# The pressure that gives ZrO2 (fluorite) a chosen mean nearest-neighbour distance

The target is a mean nearest-neighbour distance of 2.1658 Å for ZrO2 (fluorite), within 0.0010 Å. The setting to vary is pressure. Each run uses PBEsol in ABINIT 10.8.3. The settings at which a calculation may be performed are restricted to 0, 2.5, 5, 7.5 and 10 GPa.

The first run is at 0 GPa. It gives 2.1919 Å.

So far the result was too high. It is known that pressure usually brings the atoms closer together. That pointed to 2.5 GPa as the next setting. The run gave 2.1849 Å.

A straight line through the last two runs reaches the target at about 9.3 GPa. The nearest available setting is 10 GPa. It gives 2.1654 Å.

The target is 2.1658 Å, and this is within the tolerance. We stop here.